### Searching crystals of space group Cm for a given bulk modulus

I wanted one of 9 crystals of space group Cm with a bulk modulus of 149.0 GPa, within 5.0 GPa. The candidates were calculated one by one with MACE-MPA-0+D3(BJ) in MACE 0.3.16. These are the mean nearest-neighbour distance values from earlier calculations, one per candidate:

\begin{tabular}{lr}
\hline
candidate & mean nearest-neighbour distance (Å) \\
\hline
ScAl2InSe6 & 2.4939 \\
Al2GaIn2As5 & 2.4842 \\
ZnBeHgTe3 & 2.5387 \\
Ga3Te2Se & 2.5115 \\
TaNb2P3 & 2.4864 \\
Zn3Al2GaTl3O12 & 1.9745 \\
Hf2Sn2Se7S & 2.6548 \\
HfTi2Pb3O9 & 2.0312 \\
Ga5InTe5Se & 2.5728 \\
\hline
\end{tabular}

What helps here is that, in earlier results for crystals of space group Cm, a larger mean nearest-neighbour distance has mostly come with a lower bulk modulus. So the mean nearest-neighbour distance can guide which one to check. The first calculation is for ScAl2InSe6. It gives 51.0 GPa. That's below the target. Next is HfTi2Pb3O9, whose mean nearest-neighbour distance is smaller at 2.0312 Å, and it gives 99.2 GPa. Since the result is below the target, I picked a crystal with a smaller mean nearest-neighbour distance, Zn3Al2GaTl3O12 with 1.9745 Å, and got 150.2 GPa. This one meets the target of 149.0 GPa, so the search ends here after three runs.